## The lattice parameter c of As3Se2S (P-3m1) as a function of pressure

Calculations with PBEsol in Quantum ESPRESSO serve to find the pressure that brings the lattice parameter c of As3Se2S (P-3m1) to 7.570 Å, to within 0.090 Å. Calculations are available only at 0, 5, 10, 15 and 20 GPa, so the answer must be chosen from these settings.

The search begins at 0 GPa with a value of 9.163 Å. Because pressure usually shortens the lattice parameters, a value that is too high calls for a move to 5 GPa. That setting gives 8.205 Å. A straight line through the two latest results gives about 8.3 GPa for the target. The nearest available setting, 10 GPa, yields 7.898 Å. The last two points, joined by a straight line, meet the target at roughly 15.3 GPa. The closest available setting is 15 GPa, with a result of 7.562 Å. With this result inside the tolerance, the search stops.